Picking one of the crystals with the wurtzite structure by its lattice parameter a

Among 11 crystals with the wurtzite structure, we look for a lattice parameter a of 4.2146 Å. Anything within 0.0500 Å will do. The lattice parameter a comes from revTPSS calculations in VASP, done for one candidate after another. Below is the known mean atomic mass of each candidate.

```
candidate  mean atomic mass (u)
InP                       72.90
BeSe                      43.99
BAs                       42.87
GaAs                      72.32
AlN                       20.49
AlSb                      74.37
CdSe                      95.69
InAs                      94.87
GeSn                      95.67
SiC                       20.05
GaN                       41.87
```

In earlier results for crystals with the wurtzite structure, mean atomic mass and lattice parameter a mostly rise together. So we pick candidates by their mean atomic mass.

1. Our first calculation is for InAs. It gives 4.3177 Å.
2. Above the target, so the next candidate should have a lower mean atomic mass. AlSb, at 74.37 u, gives 4.3587 Å.
3. AlSb did not behave as the rule of thumb predicts. Its result lies further from the target. So more than the mean atomic mass is at play. On to the next step. Since the value exceeds the target, the next candidate should have a lower mean atomic mass. This is GaAs, at 72.32 u, which yields 3.9976 Å.
4. Since the value is too low, a crystal with a higher mean atomic mass is chosen next. This is InP, with 72.90 u, and it gives 4.1804 Å.

This crystal is the one we were looking for.